Target: a formation energy of -0.53 eV/atom, within 0.10 eV/atom. Candidates: 10 crystals of space group Cmcm. Method: PBEsol in Quantum ESPRESSO, one calculation per candidate.

Each candidate's mean atomic mass is already available. Here they are.

```
candidate  mean atomic mass (u)
AlRhRu                     77.0
Al2O3                      20.4
MgTi2O5                    25.0
CsAu2Cl3                  105.5
MgMoO3                     33.7
InSb                      118.3
CoMo3B3                    54.2
NaNiF3                     27.7
FeHO2                      22.2
Y3TaO7                     50.9
```

In earlier results for crystals of space group Cmcm, a higher formation energy mostly came with a higher mean atomic mass, so the mean atomic mass serves as a guide.

First up is NaNiF3, which gives -2.08 eV/atom. Too low, so the next pick has a higher mean atomic mass. That is AlRhRu, at 77.0 u, and it comes out at -0.21 eV/atom. That is too high, so a crystal with a lower mean atomic mass is next: CoMo3B3, whose mean atomic mass is 54.2 u. It gives -0.56 eV/atom. This crystal fits the target, and the search ends here.